At which biaxial strain in its plane does the film height of Bi3SbTe6 (single layer) come to 7.414 Å, within 0.010 Å? This is determined here by calculations with MS2, carried out in VASP. Runs can be performed at 0, +0.8, +1.6 and +3.2 %, and at no settings in between.

Starting from 0 %, the first result is 7.480 Å.

The opening run sat at one end of the available settings, and the value it produced was too high. The remaining candidates all lie on one side, so +1.6 % comes next. Its result is 7.349 Å.

A straight line through the last two runs reaches the target at about +0.81 %. The nearest available setting is +0.8 %, which gives 7.416 Å.

The value is close enough to the target, and the search ends after three runs.